This entry determines the biaxial strain in its plane at which the ionisation energy of HfO2 (single layer) reaches 8.074 eV, within 0.020 eV, using PBEsol calculations in GPAW. The data cover the settings -1.2, 0, +1.2 and +2.4 % and no others.

The first run, at 0 %, gives 7.960 eV.

Since one run cannot show the direction, a second is made at +1.2 % after this low value. It returns 7.834 eV.

On a straight line through the previous two results the target falls at about −1.1 %. Running at −1.2 %, the nearest setting, gives 8.085 eV.

The search is complete after three runs, since the result lies within the tolerance.